## Selection of films with (11-20) faces by electron affinity

The question considered here is which of 12 films with (11-20) faces has an electron affinity of 3.4 eV, within 0.1 eV. The electron affinity is calculated for one candidate at a time with PBE+D3 in GPAW. All structures used here were first relaxed with PBEsol. Previous calculations have established the band gap of all candidates. The values are collected in the table that follows.

```
candidate,crystal structure,film,band gap (eV)
ZnSiN2(11-20),P3m1,9.1 Å,1.1
Hg2AsI(11-20),R3m,4.5 Å,2.1
GaInBP3(11-20),P3m1,7.5 Å,0.9
AlGaInP3(11-20),P3m1,4.0 Å,2.0
AlGa2SbP2(11-20),P3m1,4.0 Å,1.8
SiC(11-20),wurtzite,"7.7 Å, H-capped",3.0
AlInSbAs(11-20),R3m,8.7 Å,1.0
GaBSb2(11-20),P3m1,7.9 Å,0.4
ZnS(11-20),wurtzite,3.8 Å,3.4
Cd2SnTeSe2(11-20),P-3m1,4.2 Å,1.4
SnGeSiC(11-20),P3m1,3.7 Å,0.8
SrAl2Si2(11-20),P-3m1,8.4 Å,0.4
```

The choice follows a trend seen in earlier results for films with (11-20) faces, in which a larger band gap mostly goes with a smaller electron affinity.

1. The search begins with SiC(11-20). Its electron affinity is calculated to be 2.1 eV.
2. A smaller band gap is called for, as the last value was too low. For GaInBP3(11-20), with a band gap of 0.9 eV, the calculation gives 4.2 eV.
3. A straight line through the preceding two results points to a band gap of about 1.7 eV. The candidate nearest this value is AlGa2SbP2(11-20) (1.8 eV), for which 3.5 eV is obtained.

The search thus ends with this crystal, whose value matches the target of 3.4 eV within the tolerance.